Which of the crystals that contain thallium has the wanted effective hole mass

We look among 9 crystals that contain thallium for one whose effective hole mass is 0.312 mₑ, to within 0.008 mₑ. Each candidate is calculated separately with PBEsol in CP2K 2026.2. From earlier calculations, the band gap of each candidate is already known:

```
candidate   structure  band gap (eV)
Rb2TlBiCl6      Fm-3m            1.7
Li2TlBiCl6      Fm-3m            1.4
TlPbI2Br         Pmmm            0.7
Tl3AsS3           R3m            0.6
LaTlSe2          R-3m            1.2
K2TlBiCl6       Fm-3m            1.7
YTlGe2N4          I-4            0.7
YTlS2            R-3m            1.3
Cs2TlBiCl6      Fm-3m            1.7
```

Earlier results on crystals that contain thallium link the two properties. Where the band gap is larger, the effective hole mass is mostly smaller, and this guides which candidate to try.

The first crystal calculated is Cs2TlBiCl6. Result: 0.176 mₑ. Below target. Next is Li2TlBiCl6, with a smaller band gap of 1.4 eV. Result: 0.158 mₑ. The result for Li2TlBiCl6 moved away from the target, against the rule of thumb. So the band gap is not all that counts. The search goes on. Since that is too low, we pick a crystal with a smaller band gap, namely LaTlSe2 at 1.2 eV. It gives 0.277 mₑ. The value falls short. A smaller band gap should help, so TlPbI2Br, at 0.7 eV. It gives 0.314 mₑ. So this is the crystal we were looking for.